At which thickness of a film with (11-20) faces does the band gap of Zn2SeS (P3m1) reach 2.90 eV, to within 0.04 eV? Calculations with r2SCAN in the unnamed code answer this. Calculations are limited to 3.9, 5.8, 7.8 and 9.7 Å.

First run at 3.9 Å: the result is 3.43 eV. The first run used the setting at one end of the range, and its value was too high. Only settings on one side remain, so 5.8 Å is next. It gives 3.01 eV. Right direction, too short a step. At 9.7 Å, further on, the value is 2.73 eV. With the target between the results at 5.8 Å and 9.7 Å, the run at 7.8 Å comes next and gives 2.91 eV. This is close enough, and the search ends.